Goal: a work function of 4.85 eV, within 0.02 eV. Candidates: 9 films that contain nickel. Method: LDA in CP2K, one candidate per run. The table lists the mean nearest-neighbour distance for each candidate. These values come from earlier calculations.

| candidate | crystal structure | film | mean nearest-neighbour distance (Å) |
|---|---|---|---|
| NiSi(110) | Pmmn | 6.6 Å | 2.2803 |
| Co3Ni2Si10(001) | C2/m | 8.0 Å | 2.2665 |
| ZnNi2Cu(110) | Heusler | 8.0 Å | 2.3933 |
| Ni3Si2Ge(100) | – | 8 Å, Ge at the surface | 2.2700 |
| CoNi2Si6(100) | Immm | 7.6 Å | 2.2828 |
| TiNiSi2(100) | Pmmn | 7.7 Å | 2.3025 |
| Ni2Cu3(001) | C2/m | 7.9 Å | 2.3799 |
| Ni3CuSn2(001) | – | 13 Å, Sn at the surface | 2.4603 |
| CdNiSn2(10-10) | – | 7 Å, Sn at the surface | 2.5673 |

Earlier results for films that contain nickel give a useful rule. A larger mean nearest-neighbour distance mostly comes with a smaller work function. So the mean nearest-neighbour distance guides the choice. First candidate: Ni3CuSn2(001). Result: 4.60 eV. This is too low. So the next crystal should have a smaller mean nearest-neighbour distance. We take Ni2Cu3(001), with mean nearest-neighbour distance 2.3799 Å. It gives 4.84 eV. That matches the target. The search stops here.